Which value of the strain along [100] under uniaxial stress brings SrCa2F6 (I4/mmm) to the wanted band gap

My goal was a band gap of 7.689 eV for SrCa2F6 (I4/mmm), within 0.010 eV, by adjusting the strain along [100] under uniaxial stress. I did the calculations in Quantum ESPRESSO at the r2SCAN level. The structures themselves come from an earlier relaxation with PBEsol. Of all the settings, only -1.5, 0, +1.5 and +3 % are open to me for runs.

At +1.5 %, the first result was 7.721 eV. The value was above the target. Since a single run doesn't show the direction, I made a second one at -1.5 %, which gave 7.765 eV. The last two runs, joined by a straight line, point to about +3.7 %. I went with +3 %, the closest I could do, which gave 7.671 eV. I could not find a setting within the tolerance. The target, 7.689 eV, lies between what I got for +1.5 % and for +3 %, which are next to each other in the list. +3 % is closer, with 7.671 eV, and linear interpolation suggests the target would be reached near +2.5 %.

Here is the full list of runs, in the order I ran them.

| strain (%) | band gap (eV) |
|---|---|
| 1.5 | 7.721 |
| -1.5 | 7.765 |
| 3 | 7.671 |